### Selecting among films that contain oxygen by ionisation energy

The question is which of 12 films that contain oxygen has an ionisation energy of 3.7 eV, within 0.2 eV. The ionisation energy is calculated with PBE in Quantum ESPRESSO, one candidate at a time. Before these calculations, the geometries were relaxed with r2SCAN. Earlier calculations give the band gap of each candidate, listed in the table below.

| candidate | crystal structure | film | band gap (eV) |
|---|---|---|---|
| ZrSeO(100) | P4/nmm | 3.6 Å | 1.29 |
| ZrO2(010) | P2_1/c | 7.8 Å | 2.02 |
| In2O3(100) | C2/m | 5.8 Å | 0.82 |
| LaCuO2(11-20) | R-3m | 3.8 Å | 2.33 |
| Sr2PdO3(001) | Immm | 6.4 Å | 0.27 |
| NaLaO2(11-20) | R-3m | 5.4 Å | 1.76 |
| HfSnO4(110) | I4_1md | 9.6 Å | 2.46 |
| NaNO2(100) | Imm2 | 8.9 Å | 2.25 |
| ZrSiGe2O8(010) | Cmmm | 9.6 Å | 1.93 |
| Cs2O(11-20) | R-3m | 8.3 Å | 0.74 |
| Y2O3(010) | Pccn | 18.2 Å | 2.08 |
| SiO2(0001) | P3_221 | 9.1 Å | 3.86 |

Earlier results show a trend among films that contain oxygen: the band gap and the ionisation energy mostly rise together, so a larger band gap points to a higher ionisation energy. The candidates are chosen accordingly.

For Cs2O(11-20), the first candidate, the result is 2.1 eV. The value is too low, which points to a larger band gap. The next candidate, NaLaO2(11-20) at 1.76 eV, gives 3.4 eV. From a linear estimate, the target should correspond to a band gap of about 2.00 eV. Next is ZrO2(010), whose band gap of 2.02 eV is nearest to that, giving 3.7 eV. The search therefore ends here, with this crystal as the one sought.